One at a time, 15 films with (110) faces are calculated with PBEsol in GPAW until one gives a surface energy of 0.62 J/m² within 0.10 J/m². Earlier calculations give the mean nearest-neighbour distance of each candidate, as listed below.

```
candidate	crystal structure	film	mean nearest-neighbour distance (Å)
PbBi(110)	P4/mmm	4.9 Å	3.19
Si2Sn(110)	I4/mmm	7.1 Å	2.62
InAuSn2(110)	P4/mmm	9.7 Å	2.99
ScNbGa2(110)	P4/mmm	6.1 Å	2.82
NbBiTe4(110)	Imma	8.5 Å	2.74
Li(110)	fcc	6.1 Å	3.00
ZnO(110)	zinc blende	6.5 Å	1.90
ScPdSb(110)	half-Heusler	6.7 Å	2.66
InPbTe2(110)	P4/mmm	6.3 Å	3.00
Ba3Sr(110)	Fm-3m	3.4 Å	4.18
NbAlRu2(110)	Heusler	4.3 Å	2.51
SrTe(110)	rock salt	11.7 Å	3.24
Mo(110)	bcc	6.6 Å	2.65
BeCoNiGe(110)	F-43m	3.9 Å	2.27
Na3Bi(110)	Fm-3m	10.7 Å	3.18
```

Guided by earlier results for films with (110) faces, in which a larger mean nearest-neighbour distance mostly accompanies a lower surface energy, the search picks candidates accordingly.

First in line is ScNbGa2(110), with a surface energy of 1.43 J/m².

A larger mean nearest-neighbour distance is needed, and SrTe(110) (3.24 Å) is calculated next, returning 0.65 J/m².

This identifies the crystal sought, which concludes the search.